Selecting one of the crystals that contain gallium by its minimum direct gap

The question here is which of 8 crystals that contain gallium has a minimum direct gap of 1.928 eV, to within 0.040 eV. I calculated the minimum direct gap of the candidates one after another with PBE, using GPAW. The structures used here had been relaxed with r2SCAN in advance. The table below gives the known mean atomic mass of every candidate.

```
candidate        mean atomic mass (u)
Al2GaP3 (Imm2)                   36.1
Al2GaAs3 (P3m1)                  58.1
AlGa2BN4 (Pm)                    29.2
Ga2HgS4 (Ama2)                   66.9
Al2GaSb3 (Imm2)                  81.5
Ga2AsP (Cm)                      61.3
Al4GaAs5 (Cm)                    55.2
GaAl3As4 (Cm)                    56.3
```

Among crystals that contain gallium, a higher mean atomic mass has in earlier calculations mostly gone together with a smaller minimum direct gap, and I relied on this to choose the next candidate.

I began with Al2GaSb3 and found a minimum direct gap of 0.906 eV. The result lies below the target, which calls for a lower mean atomic mass. I took Al4GaAs5, at 55.2 u, and its calculation gave 1.655 eV. The value falls short of the target. I therefore chose a candidate with a lower mean atomic mass, namely Al2GaP3 (36.1 u), and obtained 1.918 eV. This agrees with 1.928 eV within the tolerance, so no further candidates needed to be examined.